The aim is to find the pressure at which Nb4VSe8 (P6_3/mmc) has a lattice parameter a of 6.9586 Å, to within 0.0100 Å. I use PET-OMat-S in UPET 0.3.1. The settings I can compute are limited to 0, 2, 4 and 8 GPa.

My first run is at 0 GPa. It gives 6.9779 Å.

So far the result is too high. Because pressure usually shortens the lattice parameters, the next run used 2 GPa. It gives 6.9280 Å.

Outcome: no suitable setting. 0 GPa and 2 GPa are neighbouring settings whose results enclose 6.9586 Å, but each misses the tolerance. Best of the two is 0 GPa (6.9779 Å). By linear interpolation the target would be met at about 0.8 GPa.